### Screening crystals of 5 elements for a particular band gap

One at a time, 13 crystals of 5 elements are examined with PBE in SIESTA 5.4.2 to find a crystal whose band gap comes to 5.52 eV, within 0.20 eV.

Earlier calculations provide the mean nearest-neighbour distance of each candidate, as listed below.

| candidate | structure | mean nearest-neighbour distance (Å) |
|---|---|---|
| ZrHfTiGeO8 | I-4 | 1.89 |
| MgZn2HgSe2S2 | P1 | 2.46 |
| Al2GaIn3Sb3As3 | Cm | 2.65 |
| ZnCdHg4Te4S2 | P3m1 | 2.73 |
| SrLi2MgP2O8 | P-3 | 1.75 |
| In3CuAu2PdSn | Pmm2 | 2.80 |
| NaLiH4Cl2O2 | Cmcm | 1.48 |
| MgTiCdSnO6 | R3 | 2.03 |
| ZrHfSnPb3O9 | Cm | 2.15 |
| In3CuAu2PdSn | Pm | 2.77 |
| CsRbHf2Cu2N4 | I-42m | 2.30 |
| Na4MgZnSi2O8 | P1 | 1.86 |
| BaSrZrSnO6 | P4/mmm | 2.25 |

In crystals of 5 elements, as earlier calculations show, a larger mean nearest-neighbour distance mostly coincides with a smaller band gap. The search takes this tendency as its guide.

Calculated first, Al2GaIn3Sb3As3 has a band gap of 0.00 eV. With the value below the target, NaLiH4Cl2O2 is chosen for its smaller mean nearest-neighbour distance of 1.48 Å. Its result is 5.33 eV. The result identifies this crystal as the one sought, which concludes the search.